In this example we search 8 crystals of space group P-4m2 that contain oxygen for one with a maximum atomic spin moment of 6.749 μB, within 0.100 μB. Each candidate's maximum atomic spin moment is calculated in turn with PBEsol in VASP.

From earlier calculations we already know the volume per atom of each candidate:

| candidate | volume per atom (Å³) |
|---|---|
| TaVO4 | 9.806 |
| Mn2TeO | 16.964 |
| Mn2SeO | 15.667 |
| Mn2SO | 14.629 |
| ZrTi2NbO8 | 10.220 |
| Y2Fe2S3O3 | 14.851 |
| Gd2O3 | 15.923 |
| HfTi2VO8 | 11.729 |

For crystals of space group P-4m2 that contain oxygen, earlier results suggest that the maximum atomic spin moment is mostly larger where the volume per atom is larger. This is our guide in choosing the next candidate. We start with TaVO4, whose maximum atomic spin moment comes out as 1.829 μB. That falls short of the target, so we choose a candidate with a larger volume per atom, namely Gd2O3 at 15.923 Å³. The calculation gives 6.767 μB. This is close enough, so this crystal is our answer after two runs.